Task: find the biaxial strain in the (10-10) plane at which the net spin moment per atom of HfFe6Ge6 (P6/mmm) reaches 0.56 μB, within 0.01 μB. Calculations with BLYP in SIESTA 5.4.2 answer this. Before these calculations, all structures had been relaxed with PBEsol. The available settings are -2.4, -1.6, -0.8 and 0 %, and nothing in between can be run.

Run one: 0 %, giving 0.73 μB. Already at an end of the range, the first run gave a value that is too high. That leaves settings on one side only. Next is -1.6 %, which gives 0.61 μB.

A straight line through the last two runs reaches the target near -2.27 %. The nearest available setting is -2.4 %, which gives 0.56 μB. Close enough to 0.56 μB. The search stops after three runs.